## Which biaxial strain in the (001) plane gives Ag2Te (P2_1/c) the wanted in-plane stress

We searched for the biaxial strain in the (001) plane that gave Ag2Te (P2_1/c) an in-plane stress of 1.12 GPa, within 0.10 GPa. The calculations used r2SCAN in the unnamed code. The available settings were -1.5, -0.75, +0.75 and +1.5 %. No others could be used.

First we tried −1.5 %. That gave −1.23 GPa. So far the result was too low. It is known that more stretching needs more tensile stress. That pointed to −0.75 % as the next setting. The run gave −0.60 GPa.

Fitting a straight line to the last two points gave about +1.30 %. At +1.5 %, the nearest available setting, the value was 1.05 GPa. That met the tolerance. The search was over after three runs.